I wanted to know at which pressure the band gap of ZnCd2F6 (Immm) reaches 3.16 eV, within 0.02 eV. I answered this with calculations using rev-vdW-DF2 in Quantum ESPRESSO. Only the settings 0, 3, 6 and 12 GPa are open to calculation here.

The first run, at 0 GPa, gives 2.84 eV.

At the extreme setting used first, the result was too low. I therefore turned to the remaining side and ran 3 GPa, which gives 2.93 eV.

The linear estimate from the last two runs is about 10.7 GPa. I used 12 GPa, the nearest setting available, and it gives 3.17 eV.

The result meets the target of 3.16 eV within the tolerance, so the search ends after three runs.